## Adjusting pressure to reach a target lattice parameter c in CrW3O12 (Cm)

The question is at which pressure the lattice parameter c of CrW3O12 (Cm) reaches 3.7927 Å, within 0.0040 Å. Calculations with PBEsol in VASP are used to answer it. The accessible settings are limited to 5, 10, 15 and 20 GPa, and the answer is therefore confined to these values.

A first calculation was made at 20 GPa. It gave 3.7466 Å. Given that pressure usually shortens the lattice parameters, a value that is too low indicates on which side the next setting should lie. Accordingly, 15 GPa was chosen and gave 3.7676 Å. A straight line through the last two runs reaches the target at about 9.0 GPa. The nearest available setting, 10 GPa, gave 3.7933 Å. The result at 10 GPa, 3.7933 Å, falls within the tolerance. The target of 3.7927 Å was thus met after three runs.